Among 13 crystals that contain niobium, we seek one whose formation energy is -0.676 eV/atom, to within 0.100 eV/atom. Runs in the unnamed plane-wave code with HSE06 give the formation energy candidate by candidate.

Earlier calculations supply the mean nearest-neighbour distances listed here for all candidates.

<table>
<tr><th>candidate</th><th>structure</th><th>mean nearest-neighbour distance (Å)</th></tr>
<tr><td>Nb3Co</td><td>Pm-3n</td><td>2.591</td></tr>
<tr><td>LuNbO4</td><td>I4_1/a</td><td>1.935</td></tr>
<tr><td>TaNbMo2As8</td><td>Pm</td><td>2.555</td></tr>
<tr><td>Nb2CoSi2</td><td>Immm</td><td>2.390</td></tr>
<tr><td>TiNbSi2Ge2</td><td>F222</td><td>2.569</td></tr>
<tr><td>Nb3W</td><td>Fm-3m</td><td>2.815</td></tr>
<tr><td>NbWMo2</td><td>P4/mmm</td><td>2.749</td></tr>
<tr><td>NbGaN2</td><td>P3m1</td><td>1.982</td></tr>
<tr><td>TaNb5Co4Cu2</td><td>I4/mmm</td><td>2.639</td></tr>
<tr><td>NaNbO3</td><td>P4mm</td><td>2.017</td></tr>
<tr><td>NbAl5Ni2</td><td>I4/mmm</td><td>2.482</td></tr>
<tr><td>ScNbO4</td><td>I4_1/a</td><td>1.919</td></tr>
<tr><td>ZrNb2CN2</td><td>I4/mmm</td><td>2.190</td></tr>
</table>

In crystals that contain niobium, a larger mean nearest-neighbour distance usually comes with a higher formation energy, according to earlier results. The search relies on this.

For Nb3Co, the first candidate, the calculation gives 0.126 eV/atom.

That is too high, so the next candidate has a smaller mean nearest-neighbour distance: Nb2CoSi2, at 2.390 Å. It gives -0.666 eV/atom.

The value falls within the tolerance, which makes this the crystal the search looks for.